**Target band gap among crystals of space group R3**

Which of 8 crystals of space group R3 has a band gap of 0.987 eV, within 0.100 eV? The band gap is calculated with PBEsol in SIESTA 5.4.2, one candidate at a time. Structural relaxation preceded these calculations and was carried out with r2SCAN. The mean atomic mass of each candidate is already known and is listed below.

\begin{tabular}{lr}
\hline
candidate & mean atomic mass (u) \\
\hline
TaWMoAs3 & 114.25 \\
TiCo2SnO6 & 38.04 \\
Sc2GaInSe6 & 74.83 \\
BaSrScNbO6 & 45.88 \\
TaWMoP3 & 92.28 \\
Al3GaO6 & 24.67 \\
TaWMoN3 & 83.79 \\
Lu3GaO6 & 69.06 \\
\hline
\end{tabular}

Earlier results for crystals of space group R3 show that a higher mean atomic mass mostly comes with a smaller band gap. This trend guides the choice of candidates.

The first candidate is BaSrScNbO6, with a calculated band gap of 2.806 eV. Too high. Moving to a higher mean atomic mass, the next candidate is Sc2GaInSe6 (74.83 u), with a result of 1.010 eV. The search ends here, since this crystal meets the target within the tolerance.